# In search of the right biaxial strain in the (010) plane: the mean nearest-neighbour distance of Ba3SrCu4O8 (Cm)

The aim here is to find the biaxial strain in the (010) plane at which Ba3SrCu4O8 (Cm) attains a mean nearest-neighbour distance of 2.1351 Å, to within 0.0030 Å. The answer comes from calculations with MACE-MPA-0, run in MACE 0.3.16. Within this study, a crystal can be computed at 0, +1, +2 and +3 % only.

The first run, at 0 %, gives 2.0804 Å. It is well established that stretching a crystal usually moves its atoms apart. As the current result was too low, the setting +2 % was the sensible next choice, and it returned 2.1162 Å. A linear estimate from the two most recent results points to roughly +3.1 %. The closest setting that can be used is +3 %, and it yields 2.1342 Å. That is close enough to the target of 2.1351 Å, so the search stops after three runs.